### Which pressure brings the density of Ba3MgNb2O9 (P-3m1) to its target value

The question for this part of the work was at what pressure the density of Ba3MgNb2O9 (P-3m1) comes to 6.487 g/cm³, within 0.020 g/cm³. We answered it with r2SCAN calculations in VASP. Only the settings 0, 2.5, 5, 7.5 and 10 GPa were available for runs, and no values between them have been computed.

Our starting point was 0 GPa, where the calculation gave 6.192 g/cm³. The value obtained so far was too low, and since pressure raises the density, the search moved to 5 GPa, which gave 6.396 g/cm³.

Following a straight line through the previous two results, we expected to meet the target at about 7.2 GPa. The closest available setting, 7.5 GPa, gave 6.489 g/cm³. That is close enough to the target of 6.487 g/cm³, and no further runs were needed.